## Search for a target formation energy among crystals that contain aluminium

Question: which of the 10 crystals that contain aluminium has a formation energy of -0.3001 eV/atom, within 0.0500 eV/atom? I calculate the formation energy with PBEsol in VASP 6.6.1, one candidate at a time.

I already have the mean atomic mass for each of them:

| candidate | structure | mean atomic mass (u) |
|---|---|---|
| Al6RhIr5 | P4/mmm | 102.2 |
| TaAl2Co | I4/mmm | 73.5 |
| Al4Cu4PdSn | Cm | 58.7 |
| ZrAl2PbO6 | Imm2 | 44.8 |
| AlAg6Sb | Pmm2 | 99.5 |
| Y2AlGaCo8 | Cmmm | 62.2 |
| Al4Ga2As3N3 | P3m1 | 42.8 |
| Al8As4P3N | R3m | 38.9 |
| Ti4AlInN2 | P-3m1 | 45.2 |
| AlIn2SbP2 | P-3m1 | 73.4 |

My choice follows earlier results for crystals that contain aluminium, in which a higher mean atomic mass mostly came with a higher formation energy. For TaAl2Co, the first candidate, the formation energy is -0.0804 eV/atom. Too high, so next a crystal with a lower mean atomic mass: Y2AlGaCo8, at 62.2 u. It gives -0.2486 eV/atom. Linear estimate: a mean atomic mass of about 58.7 u. Among the remaining crystals Al4Cu4PdSn comes closest at 58.7 u. It gives -0.2928 eV/atom. That is the one. I stop here.